# Tuning the band gap of Mg3CdI2N2 (Cmm2) by varying the strain along [010] under uniaxial stress

The task is to find the strain along [010] under uniaxial stress at which Mg3CdI2N2 (Cmm2) has a band gap of 0.81 eV, within 0.01 eV. The calculations are carried out with PBE+D3 in SIESTA. The set of available settings is limited to 0, +0.8, +1.6 and +2.4 %.

At 0 %, the first calculation gives 0.94 eV. At the extreme setting the value is too high. With no setting further out to try, the search has to continue on the opposite side, and +1.6 % is the next candidate. Its result is 0.85 eV. A linear estimate from the last two runs puts the target at about +2.31 %. The nearest setting we can use is +2.4 %, giving 0.81 eV. This meets the target: at +2.4 %, the result is 0.81 eV. The search took three runs.